## Finding a crystal of the required net spin moment per atom among films with (100) faces

This search goes through 11 films with (100) faces one at a time, calculating the net spin moment per atom with r2SCAN+rVV10 in the unnamed plane-wave code, until one reaches 0.53 μB within 0.05 μB. The geometries used here come from an earlier relaxation with PBEsol. Earlier calculations give the following values of density of states near the Fermi level for the candidates.

```
candidate	crystal structure	film	DOS within 0.2 eV of the Fermi level (states/eV per atom)
CaCo2P2(100)	I4/mmm	7.6 Å	0.48
Co4Pd3(100)	–	10 Å, Pd at the surface	0.82
MgMnGe(100)	P4/nmm	7.7 Å	0.61
ThFe2SiC(100)	Cmcm	5.8 Å	0.75
Co4Pd2Pt(100)	–	10 Å, Pt at the surface	0.83
VO2(100)	P4_2/mnm	11.3 Å	0.33
LaFeSi(100)	P4/nmm	6.1 Å	0.53
TiNbO4(100)	I-4m2	5.9 Å	0.25
CoNiRu(100)	P2_1/m	8.7 Å	1.12
FeMoSi2(100)	P2_1	13.9 Å	0.58
LaMnAs(100)	P4/nmm	10.0 Å	0.65
```

Previous results suggest that, for films with (100) faces, the net spin moment per atom is mostly larger where the density of states near the Fermi level is higher. Candidates are picked with this in mind. We begin with MgMnGe(100). Its net spin moment per atom is calculated as 1.10 μB. That is too high, so a crystal with a lower density of states near the Fermi level is next: VO2(100), whose density of states near the Fermi level is 0.33 states/eV per atom. It gives 0.33 μB. Linear estimate from the last two results: a density of states near the Fermi level of about 0.40 states/eV per atom. The closest remaining candidate is CaCo2P2(100), at 0.48 states/eV per atom, which gives 0.00 μB. The rule of thumb fails for CaCo2P2(100), whose result is further off than before. So more than density of states near the Fermi level is at work here. Carrying on. Since that is too low, FeMoSi2(100) is run next for its higher density of states near the Fermi level (0.58 states/eV per atom). It gives 0.51 μB. This crystal is the one sought, and the search ends.